# Work function search among films with (010) faces that contain platinum

Search among 9 films with (010) faces that contain platinum for a work function of 4.50 eV (tolerance 0.03 eV). Each candidate run separately, PBE in VASP. Candidates with their mean nearest-neighbour distance, as calculated before:

| candidate | crystal structure | film | mean nearest-neighbour distance (Å) |
|---|---|---|---|
| PdPtSi2(010) | P2_1/m | 5.4 Å | 2.400 |
| Pt2Ge3Pb(010) | – | 12 Å, Pb at the surface | 2.558 |
| PdPtGe2(010) | Pmc2_1 | 12.5 Å | 2.494 |
| Ni3Pd2PtSi3(010) | Amm2 | 21.3 Å | 2.364 |
| Ti2PtIrSi4(010) | – | 13 Å, Ir at the surface | 2.483 |
| Ti2PdPtSi4(010) | – | 13 Å, Pd at the surface | 2.500 |
| Pt3Te2Se4(010) | C2/m | 3.9 Å | 2.481 |
| VNiPt(010) | Imm2 | 5.5 Å | 2.517 |
| Sc2Pt3Si2(010) | Pbam | 13.1 Å | 2.549 |

Among films with (010) faces that contain platinum, those with a larger mean nearest-neighbour distance have mostly had a smaller work function in earlier results, so the search uses mean nearest-neighbour distance as a guide. Began with PdPtSi2(010), which gives 4.68 eV. Above target. The next candidate, Pt3Te2Se4(010), has a larger mean nearest-neighbour distance of 2.481 Å and returns 5.19 eV. Away from the target with Pt3Te2Se4(010), contrary to what mean nearest-neighbour distance suggested. Continuing the search. As the value lies above the target, the search continued with Pt2Ge3Pb(010), which has a larger mean nearest-neighbour distance of 2.558 Å and gives 3.92 eV. Linear estimate puts the mean nearest-neighbour distance at about 2.523 Å, so VNiPt(010) (2.517 Å) is next. It gives 4.49 eV. Accepted as the crystal looked for. Total: four runs.